## Finding the pressure that gives TaVO5 (Pm) the wanted lattice parameter b

The aim here is to find the pressure at which TaVO5 (Pm) has a lattice parameter b of 3.5342 Å, within 0.0090 Å. The calculations use PBE in CP2K 2026.2. The available runs cover 0, 5, 10 and 15 GPa, and nothing in between or beyond.

We start at 15 GPa, which gives 3.5080 Å.

The value so far is too low. Since pressure usually shortens the lattice parameters, the next setting to try is 10 GPa, which gives 3.5549 Å. No setting hits the target of 3.5342 Å. The results for 10 GPa and 15 GPa, which are neighbours, lie on either side of it, but neither is within the tolerance. The closer of the two is 10 GPa, with 3.5549 Å. A straight line between the two results reaches the target at about 12.2 GPa.